Among 13 crystals that contain molybdenum, I look for one with a Fermi velocity of 8.194 ×10⁵ m/s, allowing 0.200 ×10⁵ m/s either way. Each candidate is calculated separately with LDA in Elk. The geometries were fixed in advance by a relaxation with PBEsol, and these calculations used them as they were. For every candidate I already know the mean atomic mass, as the following table shows.

| candidate | mean atomic mass (u) |
|---|---|
| MoC (WC type) | 53.98 |
| TaMoC2 (P-3m1) | 75.23 |
| TaNbMo2 (P2/m) | 116.44 |
| WMoC (P3m1) | 97.27 |
| WMoN2 (Pmm2) | 76.95 |
| MoGe2 (I4/mmm) | 80.40 |
| TiMoH (Amm2) | 48.27 |
| NbMoN2 (Pmm2) | 54.22 |
| NbMo2 (CdI2 type) | 94.94 |
| WMoN2 (P-6m2) | 76.95 |
| TaNbMo2 (Heusler) | 116.44 |
| TaMo2 (I4/mmm) | 124.28 |
| VMoN2 (P-3m1) | 43.73 |

For crystals that contain molybdenum, earlier results suggest that the Fermi velocity is mostly higher where the mean atomic mass is higher. I let this guide the search.

First I calculate TiMoH, which gives 4.091 ×10⁵ m/s. To bring the value up, I go to a crystal with a higher mean atomic mass: TaMo2 (124.28 u). It gives 8.079 ×10⁵ m/s. That matches the target of 8.194 ×10⁵ m/s, and I stop after two runs.